# The mean nearest-neighbour distance of crystals of four elements: a search for a given value

Among 14 crystals of four elements, a crystal with a mean nearest-neighbour distance of 2.34 Å within 0.03 Å is sought. The candidates are calculated one after another with PBEsol in VASP 6.6.1.

The table below lists the known mean atomic mass of each candidate.

| candidate | mean atomic mass (u) |
|---|---|
| MgAg2GeTe4 (I-4) | 102.9 |
| CoNiSiGe (Pm) | 54.6 |
| CdFe2SiO6 (P-3m1) | 34.8 |
| Ni3Ag2SbO8 (R-3m) | 45.8 |
| Al2In3SbN4 (Cm) | 57.6 |
| Fe3CoNi6Pt2 (Pm) | 80.7 |
| Al5GaAs3N3 (P3m1) | 39.3 |
| SiGeSn2Se8 (Pmmm) | 80.8 |
| MgZnSi2As4 (I-4) | 55.7 |
| NaAlBrN (R3m) | 36.0 |
| La2ScRuO6 (I4/m) | 52.0 |
| Sc2V2CuPd (P4/mmm) | 60.3 |
| ZnCu2PbS4 (Ama2) | 66.0 |
| TiNbV2Si4 (Pmm2) | 44.4 |

In earlier results for crystals of four elements, crystals with a higher mean atomic mass were mostly found to have a larger mean nearest-neighbour distance, and this was taken into account in choosing the next candidate.

1. The first crystal examined is CoNiSiGe, and its mean nearest-neighbour distance is 2.28 Å.
2. The value is too low, and Al2In3SbN4, having a higher mean atomic mass of 57.6 u, is therefore examined. It gives 2.07 Å.
3. For Al2In3SbN4, the result departs from the target rather than approaching it, which shows that the mean atomic mass does not fully determine the outcome. The search proceeds. To raise the result, a crystal with a higher mean atomic mass is selected: Fe3CoNi6Pt2 (80.7 u). Its calculation yields 2.48 Å.
4. Linear estimation based on the previous two results points to a mean atomic mass of about 72.8 u. Accordingly, ZnCu2PbS4, with 66.0 u, is calculated next, giving 2.33 Å.

The target of 2.34 Å is reached within the tolerance, and the search was completed after four runs with this crystal.